The question considered here is which biaxial strain in the (001) plane brings the volume per atom of ZrHf2TiSi4 (Pm) to 16.91 Å³, to within 0.05 Å³. It is answered by calculations in UPET 0.3.1 with PET-MAD-S 1.6. Runs were possible at 0, +1.5, +3 and +4.5 % only, and the discussion below is confined to these settings.

As a starting point, the calculation at 0 % gives 16.63 Å³. At +3 %, the calculation gives 17.23 Å³. This setting was selected because the preceding value was too low and because stretching a crystal usually gives it more volume. The straight line defined by the last two results crosses the target at roughly +1.4 %. The run at +1.5 %, the nearest setting, gives 16.93 Å³. With this result, the target of 16.91 Å³ is met within the tolerance, and the search concludes after three runs.

The table that follows records each run in turn, from the first to the last.

```
strain (%)  volume per atom (Å³)
0                          16.63
3                          17.23
1.5                        16.93
```